**A search over crystals of the CsCl type for a target Fermi velocity**

The goal is a Fermi velocity of 3.99 ×10⁵ m/s, within 0.20 ×10⁵ m/s. The candidates are 10 crystals of the CsCl type. We compute them one by one using LDA in GPAW. The geometries were fixed in advance. They had been relaxed with PBEsol.

We do know the mean atomic mass of every candidate. The table lists it:

```
candidate  mean atomic mass (u)
InBi                     161.90
BaHg                     168.96
MnCo                      56.94
TiNi                      53.28
InSe                      96.90
TiCu                      55.71
ZrCu                      77.39
MnFe                      55.39
TiPt                     121.47
HfRu                     139.78
```

Here is a rule of thumb for crystals of the CsCl type. When the mean atomic mass is higher, the Fermi velocity is mostly higher, too. Earlier results support this, and we use it to choose.

1. The first candidate is MnCo. Its Fermi velocity comes out at 2.69 ×10⁵ m/s.
2. Below target. We go to ZrCu, with its higher mean atomic mass of 77.39 u, and get 3.10 ×10⁵ m/s.
3. Draw a straight line through the last two results. It puts the target at a mean atomic mass of about 121.78 u. Of the crystals left, TiPt comes nearest, at 121.47 u. It gives 3.97 ×10⁵ m/s.

This is close enough to 3.99 ×10⁵ m/s. So this crystal is the one we wanted.